At which biaxial strain in the (0001) plane does the volume per atom of TiS (NiAs type) attain 14.05 Å³, within a tolerance of 0.02 Å³? This question is addressed by LDA calculations in the unnamed plane-wave code. Runs could be performed exclusively at 0, +0.75, +1.5 and +2.25 %, and no intermediate settings were considered.

The first run, at +1.5 %, gives 14.20 Å³. The value obtained so far is too high. Since stretching a crystal usually gives it more volume, the next run used +0.75 %, which gave 14.06 Å³. This falls within the tolerance, and the search is accordingly concluded.